The density of states at the Fermi level of crystals that contain tungsten and the search for a target value

For 11 crystals that contain tungsten, a density of states at the Fermi level of 0.62 states/eV per atom is sought, within 0.02 states/eV per atom. One candidate at a time is calculated, using PBEsol in GPAW. Values of volume per atom from earlier calculations are available for all candidates. They are shown here.

```json
[
  {"candidate": "WC", "structure": "zinc blende", "volume per atom (Å³)": 12.631},
  {"candidate": "TiAlW", "structure": "P-6m2", "volume per atom (Å³)": 15.561},
  {"candidate": "CuW3", "structure": "Fm-3m", "volume per atom (Å³)": 14.842},
  {"candidate": "WO2", "structure": "P4_2/mnm", "volume per atom (Å³)": 10.938},
  {"candidate": "WN", "structure": "P6_3/mmc", "volume per atom (Å³)": 9.974},
  {"candidate": "WSiC2", "structure": "P-4m2", "volume per atom (Å³)": 11.727},
  {"candidate": "WSiC2", "structure": "P3m1", "volume per atom (Å³)": 11.545},
  {"candidate": "NbW2Mo2", "structure": "Fmmm", "volume per atom (Å³)": 15.841},
  {"candidate": "RuWSi3Ge", "structure": "P4mm", "volume per atom (Å³)": 13.596},
  {"candidate": "TaAlW", "structure": "P-6m2", "volume per atom (Å³)": 16.556},
  {"candidate": "AlW3", "structure": "Fm-3m", "volume per atom (Å³)": 15.365}
]
```

Among crystals that contain tungsten, a larger volume per atom has mostly been found together with a higher density of states at the Fermi level. The choice of candidates is guided by this.

The search begins with NbW2Mo2. It gives 0.48 states/eV per atom. Too low a value is found. Next comes TaAlW, whose volume per atom is larger, at 16.556 Å³. The result is 0.62 states/eV per atom. With this crystal, the search is complete after two runs.